We want the band gap of BeSe (zinc blende) at 2.28 eV, within 0.02 eV, and need the isotropic strain that gets us there. Method: PBEsol, program: the unnamed code. The available settings are limited to -3, -2.5, -2, -1.5, -0.5, 0, +0.5, +1.5, +2, +2.5 and +3 %, and the answer must be sought among these.

The first run, at 0 %, gives 2.47 eV.

That is too high, and one run doesn't show which way to go, so we tried -0.5 % next. It gives 2.43 eV.

Going by a linear estimate, about -2.38 %. The nearest setting is -2.5 %, giving 2.29 eV.

That matches 2.28 eV within the tolerance. Search finished.